Search over uniaxial strain along z for a target volume per atom of Au (fcc)

This search looked for the uniaxial strain along z that brought the volume per atom of Au (fcc) to 17.30 Å³, within 0.01 Å³, using r2SCAN calculations in the unnamed code. The calculations could be set up only at the following settings: -1.35, -1, 0 and +0.2 %.

The first run, at +0.2 %, gave 17.57 Å³.

The value so far was too high. Since stretching a crystal usually gives it more volume, the next run used −1 %, which gave 17.37 Å³.

The straight line through the two latest points met the target at about −1.42 %. At −1.35 %, the nearest available setting, the result was 17.30 Å³.

Since this lay within the tolerance, the search was complete.